Calculations with PBEsol in VASP determine the share of Mg replaced by Ca at which the mean nearest-neighbour distance of MgC2 (P4_2/mnm) comes to 1.658 Å, within 0.004 Å. Runs can be performed at 0, 37.5, 62.5, 87.5 and 100 % and at no other setting.

At 62.5 %, the first result is 1.622 Å.

Too low, with no direction known from one run. A second run at 87.5 % gives 1.649 Å.

By a straight line through the last two results, the target lies at about 96 %. Run at the nearest setting, 100 %: 1.660 Å.

This meets the target within the tolerance, and no further runs are needed.